Using HSE06+D3(BJ) in VASP, the band gap was computed candidate by candidate to find, among 10 crystals that contain phosphorus, one at 0.6 eV within 0.1 eV. The geometries were taken from an earlier relaxation with r2SCAN.

The previously known mean atomic mass of the candidates is tabulated below.

| candidate | structure | mean atomic mass (u) |
|---|---|---|
| CuP2 | P2_1/c | 42 |
| Ga3In2As4P | R3m | 77 |
| Al4As3P | P-43m | 45 |
| Al7InSb3As2P3 | Pm | 57 |
| AlIn4As3P2 | R3m | 77 |
| Ga3In2P5 | R3m | 59 |
| In4As3P | P-43m | 89 |
| Ga2In4As3P3 | Cm | 76 |
| Al7As6P | R3m | 48 |
| In3SbP2 | Imm2 | 88 |

Among crystals that contain phosphorus, a higher mean atomic mass had mostly gone with a smaller band gap in earlier results, and this was used to select the next candidate.

The calculation for Ga2In4As3P3, the first candidate, yielded 1.0 eV. This result was too high, so a crystal with a higher mean atomic mass was taken next: In3SbP2, with 88 u, gave 0.6 eV. The result met the target of 0.6 eV within the tolerance, and this crystal was taken as the one sought.